### Searching sheets that contain silicon for a target density of states near the Fermi level

Search among 8 sheets that contain silicon for one with a density of states near the Fermi level of 0.45 states/eV per atom, with a tolerance of 0.01 states/eV per atom. The density of states near the Fermi level of each candidate is calculated in turn, with LDA in CP2K. Previous calculations give these mean nearest-neighbour distances for the candidates.

<table>
<tr><th>candidate</th><th>form</th><th>mean nearest-neighbour distance (Å)</th></tr>
<tr><td>ZnSiS3</td><td>single layer</td><td>2.284</td></tr>
<tr><td>ZnSiTe3</td><td>single layer</td><td>2.684</td></tr>
<tr><td>ZnSiSe3</td><td>single layer</td><td>2.440</td></tr>
<tr><td>MnSiS3</td><td>single layer</td><td>2.285</td></tr>
<tr><td>MgSiS3</td><td>single layer</td><td>2.353</td></tr>
<tr><td>SiTe2</td><td>2 layers</td><td>2.697</td></tr>
<tr><td>Si2SnC3</td><td>2 layers</td><td>1.806</td></tr>
<tr><td>CdSiS3</td><td>single layer</td><td>2.397</td></tr>
</table>

Within sheets that contain silicon, earlier results mostly pair a larger mean nearest-neighbour distance with a higher density of states near the Fermi level. The selection follows this.

First candidate: ZnSiSe3, with a density of states near the Fermi level of 0.24 states/eV per atom. Below target, so the next pick is SiTe2, whose mean nearest-neighbour distance, 2.697 Å, is larger. Result: 0.45 states/eV per atom. This is the crystal we were looking for, so the search stops here.